Screening crystals of three elements for a set density of states near the Fermi level

The task is to find, among 9 crystals of three elements, a crystal with a density of states near the Fermi level of 1.018 states/eV per atom give or take 0.030 states/eV per atom. We work through the candidates one by one, using LDA in SIESTA. The structures used here come from an earlier relaxation with rev-vdW-DF2.

The following table gives the known mean atomic mass for every candidate.

```
candidate        mean atomic mass (u)
MoSbI (P-6m2)                   114.9
FePTe3 (R-3)                     93.9
SiSbI (P3m1)                     92.2
Si3PbC6 (R3m)                    36.4
TaWTe4 (P-6m2)                  145.9
B2TeC (R3m)                      40.3
MoSnSe4 (P2/m)                   88.4
Sn2Te3Se (P3m1)                 116.5
NbTeSe (P6_3mc)                  99.8
```

For crystals of three elements, earlier results point to a simple trend: the mean atomic mass and the density of states near the Fermi level tend to rise together, so a higher mean atomic mass mostly means a higher density of states near the Fermi level. That trend guides our choice.

Our first calculation is for MoSbI, with a result of 1.077 states/eV per atom. We are too high, which points to a crystal with a lower mean atomic mass. With 99.8 u, NbTeSe fits, and it gives 1.025 states/eV per atom. With that, this crystal meets the target of 1.018 states/eV per atom, and no further candidates need checking.